## Tuning the maximum zone-centre vibration frequency of InBPN (P3m1) by share of In replaced by Ga

We look for the share of In replaced by Ga that brings the maximum zone-centre vibration frequency of InBPN (P3m1) to 888.53 cm⁻¹, within 2.00 cm⁻¹, calculating each setting with PET-MAD-S 1.6 in UPET. The settings available for the runs are 0, 33.3, 66.7 and 100 %, and no others.

At 66.7 %, the first result is 857.49 cm⁻¹. That is too low. One run does not show which way to go, so a second run follows at 0 %. It gives 889.58 cm⁻¹. The result matches the target within the tolerance, so we stop here.